Finding the pressure at which GaCuSeO (P3m1) reaches a target change in volume per atom

The task is to find the pressure at which GaCuSeO (P3m1) has a change in volume per atom of -4.095 %, to within 0.400 %. Each run uses MACE-MPA-0 in MACE 0.3.16. Runs can only be done at 2.5, 5, 7.5 and 10 GPa. Nothing in between is available.

A first run at 5 GPa gives a value of -7.217 %. The first value lies below the target. Which way to move is not yet known, so a second run follows at 7.5 GPa, with -9.876 %.

The linear estimate from the last two runs puts the target near 2.1 GPa. We run at 2.5 GPa, the closest setting, and obtain -4.018 %. The target of -4.095 % is met within the tolerance, and the search finishes after three runs.